Using r2SCAN+rVV10 in the unnamed code, we calculated the band gap of one candidate at a time, looking among 12 films with (010) faces for a value of 4.7 eV within 0.2 eV.

From earlier calculations, the mean nearest-neighbour distance was available for all candidates, as shown here.

```
candidate      crystal structure    film  mean nearest-neighbour distance (Å)
CoP2(010)                 P2_1/c   5.5 Å                               2.1605
TiSi(010)                   Cmmm  16.8 Å                               2.6343
PbO2(010)                   Pbcn   5.9 Å                               2.1014
Sn3PbO8(010)                Cmmm  10.4 Å                               2.0340
NbWMo2(010)                 Cmm2   9.1 Å                               2.6926
In2AuSb3(010)               Imm2  14.0 Å                               2.7246
NiPtSiGe(010)             P2_1/m   7.1 Å                               2.3060
NiPtSi2(010)              Pmc2_1   5.8 Å                               2.2981
KCSN(010)                   Pbcm  13.1 Å                               1.7067
MgVO3(010)                  Cmcm  10.1 Å                               1.8136
Ca2PbO4(010)                Pbam  19.8 Å                               2.2047
HfO2(010)                   Pnma   8.2 Å                               2.0752
```

For films with (010) faces, earlier results indicated that a larger mean nearest-neighbour distance mostly went with a smaller band gap. We used this to choose among the candidates.

The first candidate was NbWMo2(010), whose band gap came out as 0.0 eV. Since the value was below the target, the search moved to a smaller mean nearest-neighbour distance with MgVO3(010), at 1.8136 Å, which gave 1.6 eV. The value lay below the target, so the search moved to a smaller mean nearest-neighbour distance. For KCSN(010), with 1.7067 Å, the calculation gave 4.6 eV. This crystal met the target within the tolerance, and the search ended after three runs.